The task: among 8 crystals of four elements, find a crystal with a minimum direct gap of 1.72 eV, within 0.10 eV. GPAW 26.7.0 with HSE06@PBE calculates one candidate after another. PBE provides the relaxed crystal structures that these calculations start from. Each candidate comes with a known mean atomic mass, as listed below:

| candidate | mean atomic mass (u) |
|---|---|
| Al3GaIn2P6 (Cm) | 47.18 |
| Al2GaInN4 (I-4) | 36.82 |
| SiGeSnO6 (P2) | 35.05 |
| LaGa2BiO6 (P4/mmm) | 58.33 |
| BaCdSbF (P4/nmm) | 97.62 |
| Cs2SnPbBr6 (P4/mmm) | 107.12 |
| SrHfAl2O6 (Imm2) | 41.61 |
| LaNbSn2O6 (C2/m) | 56.52 |

The choice follows a trend from earlier results for crystals of four elements: those with a higher mean atomic mass mostly have a smaller minimum direct gap.

We begin with SrHfAl2O6 and obtain 5.94 eV.

The result lies above the target. We therefore turn to Cs2SnPbBr6, whose mean atomic mass of 107.12 u is higher, and obtain 1.67 eV.

This value meets the target of 1.72 eV, so the search has found its crystal.